How the mean nearest-neighbour distance of GeC (zinc blende) depends on biaxial strain in the (001) plane: status of the search

This part concerns GeC (zinc blende). Using revPBE+D3(BJ) calculations in CP2K, I search for the biaxial strain in the (001) plane at which its mean nearest-neighbour distance is 1.9573 Å, give or take 0.0020 Å. For this question I am limited to the settings -2, -1, 0, +1 and +2 %, and I cannot place runs between them.

At 0 % I get 1.9738 Å. The value so far was too high. Since stretching a crystal usually moves its atoms apart, I moved to -1 %, on the side this points to, and obtained 1.9650 Å.

The linear estimate from the last two runs is about -1.9 %. At -2 %, the nearest setting I can use, the result is 1.9564 Å. This meets the target within the tolerance, so I concluded the search after three runs.